Using SevenNet-l3i5 in SevenNet, we look for the biaxial strain in the (001) plane at which the in-plane stress of Al4Co2RhRu (I4/mmm) comes to 2.1 GPa, with a tolerance of 0.4 GPa. We can only run the calculations at -1.5, -0.75, +0.75 and +1.5 %.

We begin with a run at +1.5 %, which gives 4.0 GPa. The current value is too high, and more stretching needs more tensile stress. The next setting is therefore −0.75 %. It returns −2.1 GPa. A straight line through the last two runs reaches the target at about +0.80 %. The nearest available setting is +0.75 %, which gives 2.0 GPa. The result falls within the tolerance, so no further run is needed.